The target is an ionisation energy of 5.566 eV within 0.050 eV. Candidates are 12 films that contain gallium, calculated successively with PBEsol in the unnamed plane-wave code. The band gap of each candidate is known from earlier calculations, as listed below.

```
candidate          crystal structure                   film  band gap (eV)
Al4GaSbAs4(11-20)                R3m                  4.1 Å           1.66
Ga3AlN4(010)                      Cm                  4.7 Å           1.47
AlGaBi2(11-20)                  P3m1                  8.9 Å           0.61
Al2Ga2GeO8(001)                 C2/m                 22.9 Å           1.50
Ga4BSb2As3(11-20)                R3m                  8.0 Å           0.49
AlGa4Sb5(11-20)                  R3m                  8.7 Å           0.56
Ga2AsP(110)                    I-42d                 13.7 Å           0.74
Ga4Sb2AsP(11-20)                   –  8 Å, P at the surface           0.78
AlGaIn2Sb4(11-20)               P3m1                  8.9 Å           0.98
Al2GaP3(11-20)                  P3m1                  3.9 Å           2.04
AlGa4P5(11-20)                   R3m                  5.8 Å           0.33
Ga2In2BiP3(010)                   Cm                  8.2 Å           0.94
```

The choice is guided by earlier results for films that contain gallium: those with a larger band gap mostly have a higher ionisation energy. The first candidate, AlGaBi2(11-20), gives 4.454 eV. This is too low, so a crystal with a larger band gap follows: Al2Ga2GeO8(001) (1.50 eV), giving 6.759 eV. The linear estimate is a band gap of about 1.04 eV. AlGaIn2Sb4(11-20), whose band gap is 0.98 eV, comes nearest and gives 4.868 eV. The value is too low. Ga3AlN4(010), with a larger band gap (1.47 eV), gives 5.590 eV. This crystal meets the target of 5.566 eV, ending the search after four runs.